The task is to find the strain along [0001] under uniaxial stress giving ZnSiO3 (R32) a volume per atom of 9.023 Å³, to within 0.010 Å³. Runs are done with rigid-ion Morse in LAMMPS. At present, runs can be done only at 0, +1.2, +2.4 and +3.6 %.

The first run, at 0 %, gives 8.954 Å³.

The value so far is too low. Since stretching a crystal usually gives it more volume, the next run used +2.4 %, which gave 9.085 Å³.

A linear estimate from the last two runs puts the target near +1.3 %. We run at +1.2 %, the closest available setting, and get 9.019 Å³.

This is close enough to the target, and the search ends after three runs.